Selecting from crystals of two elements by elastic constant C11

Among 10 crystals of two elements, one with an elastic constant C11 of 359.82 GPa (tolerance 10.00 GPa) is sought. Candidates are calculated one after the other with LDA in GPAW. For each candidate, the volume per atom is already known from previous calculations. The values are:

```json
[
  {"candidate": "ZrRu", "structure": "CsCl type", "volume per atom (Å³)": 16.42},
  {"candidate": "LaPd3", "structure": "Cu3Au type", "volume per atom (Å³)": 17.46},
  {"candidate": "Li3Mg", "structure": "Fm-3m", "volume per atom (Å³)": 19.00},
  {"candidate": "NaGe2", "structure": "CdI2 type", "volume per atom (Å³)": 22.30},
  {"candidate": "InSb", "structure": "zinc blende", "volume per atom (Å³)": 33.17},
  {"candidate": "NiGe", "structure": "CsCl type", "volume per atom (Å³)": 12.19},
  {"candidate": "NbGe", "structure": "rock salt", "volume per atom (Å³)": 17.14},
  {"candidate": "GeSe", "structure": "R3m", "volume per atom (Å³)": 21.20},
  {"candidate": "CuIr", "structure": "WC type", "volume per atom (Å³)": 12.70},
  {"candidate": "HfIr", "structure": "P4/mmm", "volume per atom (Å³)": 16.55}
]
```

Since earlier results for crystals of two elements show that a larger volume per atom mostly goes with a lower elastic constant C11, the volume per atom serves as a guide in this search.

The first candidate is CuIr, and its elastic constant C11 comes out as 495.84 GPa. To bring the value down, we go to a larger volume per atom. The candidate LaPd3, at 17.46 Å³, gives 206.53 GPa. From a linear estimate through the last two results, the target lies near a volume per atom of 14.94 Å³. The closest remaining candidate is ZrRu, at 16.42 Å³, which gives 365.75 GPa. This crystal therefore meets the requirement, which completes the search.